I looked for the biaxial strain in the (010) plane at which the density of Si2GeSnC2 (Imm2) reaches 4.986 g/cm³, within 0.007 g/cm³, by calculating it with r2SCAN in VASP. Only -0.75, 0, +0.75 and +1.5 % can be used as settings.

Starting at 0 %, I obtain 5.074 g/cm³.

The value so far is too high. Since stretching a crystal usually lowers its density, I moved to +0.75 %, which gave 5.029 g/cm³.

A straight line through the last two runs reaches the target at about +1.47 %. The nearest available setting is +1.5 %, which gives 4.988 g/cm³.

The value is within the tolerance, so the search was complete after three runs.